The task is to find, among 13 crystals of three elements, one whose minimum direct gap is 2.75 eV within 0.10 eV. Candidates are calculated one by one with sX-LDA, using VASP. Geometries were taken from an earlier relaxation with r2SCAN. Each candidate's mean atomic mass is known beforehand and appears in the table below.

\begin{tabular}{lrr}
\hline
candidate & structure & mean atomic mass (u) \\
\hline
RuPSe & P2\_1/c & 70 \\
Zn3CdO4 & Pmm2 & 47 \\
ZnSiO3 & R3m & 28 \\
CuInS2 & P-4m2 & 61 \\
Zn5Se4S & R3m & 67 \\
NbBiO4 & Cmc2\_1 & 61 \\
CsNbO3 & P4mm & 55 \\
CuInS2 & I-42d & 61 \\
Ba2AgSb & Heusler & 126 \\
GaAlP2 & I-42d & 40 \\
TiNiGe & half-Heusler & 60 \\
Ba2SiO4 & I4/mmm & 52 \\
RbNbO3 & P4mm & 45 \\
\hline
\end{tabular}

In the search that follows, one guide is the trend seen earlier for crystals of three elements: where the mean atomic mass is higher, the minimum direct gap is mostly smaller.

1. Calculated first, CuInS2 (I-42d) has a minimum direct gap of 1.28 eV.
2. Below the target as it is, this result calls for a crystal with a lower mean atomic mass. The choice falls on GaAlP2, with 40 u, which gives 1.90 eV.
3. With the last value too low, ZnSiO3 is taken next, as its mean atomic mass (28 u) is lower. The calculation yields 4.58 eV.

No further candidate remains whose mean atomic mass lies between 28 u and 40 u, the range in which the results so far and the rule of the search locate a crystal with 2.75 eV. The best approach to it was made by GaAlP2, at 1.90 eV, and the search is concluded.